## The effective electron mass across crystals that contain sulfur: a search for a set value

Among 11 crystals that contain sulfur, one with an effective electron mass of 0.33 mₑ to within 0.02 mₑ is sought. Candidates are calculated one after another, using PBE+rVV10L in VASP. Structural relaxation preceded the calculations and was carried out with PBE+D3(BJ).

Earlier calculations give the following values of minimum direct gap for the candidates.

| candidate | structure | minimum direct gap (eV) |
|---|---|---|
| Sn3Se5S | R3 | 0.76 |
| Al4Se3S | P3m1 | 2.18 |
| TiSnS4 | P3m1 | 0.57 |
| WSeS | R3m | 1.81 |
| Se5S | C2 | 0.73 |
| GaTlS2 | P-6m2 | 0.31 |
| HfPtS4 | P2/m | 0.90 |
| GaInS2 | P-6m2 | 1.00 |
| GaIn3Se3S | P3m1 | 0.40 |
| As2S3 | C2/m | 1.01 |
| YBi2SbS6 | Cm | 1.12 |

The selection relies on a trend seen in earlier results for crystals that contain sulfur: a larger minimum direct gap mostly accompanies a larger effective electron mass.

Al4Se3S is calculated first. Its effective electron mass is 0.48 mₑ.

This is above the target, so a crystal with a smaller minimum direct gap is taken next: WSeS, with a minimum direct gap of 1.81 eV. It gives 0.51 mₑ.

Contrary to expectation from the minimum direct gap, the result for WSeS is further from the target. The search proceeds with the remaining candidates. Since the value exceeds the target, the search moves to a smaller minimum direct gap and takes As2S3 (1.01 eV). Its result is 0.32 mₑ.

The result agrees with the target of 0.33 mₑ within the tolerance, and this crystal is therefore the one that was sought.